Which of 8 crystals of three elements reaches a minimum direct gap of 5.50 eV, within 0.08 eV? Candidates are calculated one after another with mBJ in VASP 6.6.1. Before the calculations, each structure was relaxed with LDA.

The candidates, with their known mean atomic mass:

```
candidate                  mean atomic mass (u)
CsPbF3 (cubic perovskite)                  79.4
MgZn2S3 (Imm2)                             41.9
MgZn2O3 (Imm2)                             33.8
Si2GeN4 (P2_1/m)                           26.4
NaNO3 (R-3c)                               17.0
SnPbO3 (Amm2)                              74.8
Al5InN6 (P-3m1)                            27.8
ZnCdTe2 (P-4m2)                           108.2
```

Earlier results for crystals of three elements show that those with a higher mean atomic mass mostly have a smaller minimum direct gap. This guides the choice of the next candidate.

The search starts with MgZn2S3: minimum direct gap is 4.26 eV. NaNO3 follows, chosen for its lower mean atomic mass of 17.0 u. Result: 5.53 eV. With this result inside the tolerance, this crystal is the answer. The search ends.